# Screening crystals of three elements for a target longitudinal speed of sound

Using r2SCAN+rVV10 in the unnamed plane-wave code, candidates from 12 crystals of three elements are calculated one after another until one has a longitudinal speed of sound of 3.170 km/s, within 0.200 km/s. The mean atomic mass of each candidate is already known:

```
candidate  structure  mean atomic mass (u)
PbSb2O6           R3                 60.75
CsAgO         I4/mmm                 85.59
MgBe3O4        I-42m                 14.42
Al3As2P         Imm2                 43.63
Al4As3P         Amm2                 45.46
BaSr3Si8         R32                 52.07
AlInS3           R3c                 47.60
Y2Si2O7         C2/m                 31.45
Ga2Te2S           Cc                 85.34
AlGa5N6         P3m1                 38.30
TaAlFe2      Heusler                 79.91
Ca2SnO4         Pbam                 37.55
```

The choice is guided by earlier results for crystals of three elements: where the mean atomic mass is higher, the longitudinal speed of sound is mostly lower.

1. Calculated first, PbSb2O6 has a longitudinal speed of sound of 3.976 km/s.
2. Too high, so next is TaAlFe2, with its higher mean atomic mass (79.91 u). It comes out at 6.617 km/s.
3. For TaAlFe2, the result moved away from the target. Mean atomic mass does not tell the whole story, so the search continues. With the result too high, the next choice is CsAgO, which has a higher mean atomic mass (85.59 u). The calculation gives 2.703 km/s.
4. A straight line through the last two results puts the target at a mean atomic mass of about 84.91 u. Of those left, Ga2Te2S comes nearest (85.34 u) and gives 3.259 km/s.

That matches the target of 3.170 km/s, so this is the crystal sought. The search ends after four runs.